For SiO2 (C222_1), a volume per atom of 15.4 Å³ is wanted, within 0.1 Å³. The biaxial strain in the (100) plane that gives it is found from PBEsol calculations in VASP. Calculations can be carried out at -4.5, -3, -1.5 and 0 %, and at no other settings.

The search is started at -1.5 %. The result is 14.8 Å³.

0 % is chosen next. The reason is that the current value is too low and stretching a crystal usually gives it more volume. The run at 0 % gives 15.4 Å³. The result is close enough to 15.4 Å³, and the search is complete.